Finding the share of Se replaced by S at which VTl3Se4 (I-43m) reaches a target formation energy

For VTl3Se4 (I-43m), the share of Se replaced by S is varied until the formation energy comes to -0.5755 eV/atom, within 0.0020 eV/atom. The calculations use MACE-MPA-0 in MACE. The available settings are 0, 25, 50 and 75 %, and runs at any other setting are not possible.

The first run, at 0 %, gives -0.5561 eV/atom. The value from the first run, taken at a range limit, exceeds the target. The search continues on the one open side with 50 %, which gives -0.5893 eV/atom.

The last two results, joined by a straight line, reach the target at about 29 %. At 25 %, the nearest available setting, the result is -0.5744 eV/atom. This is within the tolerance, and the search ends after three runs.